## Search over pressure for a wanted density of TiSO5 (Pnma)

For TiSO5 (Pnma), the pressure was sought at which the density equals 2.753 g/cm³, within 0.010 g/cm³. The answer was obtained from MACE-MPA-0+D3(BJ) calculations in MACE. Runs can only be carried out at the following settings: 0, 1.5, 3, 4.5 and 6 GPa.

The first run, at 0 GPa, gave 2.711 g/cm³. So far the value is too low. The next setting, 3 GPa, was picked on the side indicated by the fact that pressure raises the density, and it gave 2.802 g/cm³.

A straight line through the last two runs reaches the target at about 1.4 GPa. The nearest available setting, 1.5 GPa, was run next and gave 2.755 g/cm³. The target of 2.753 g/cm³ is met within the tolerance, so no further runs were needed.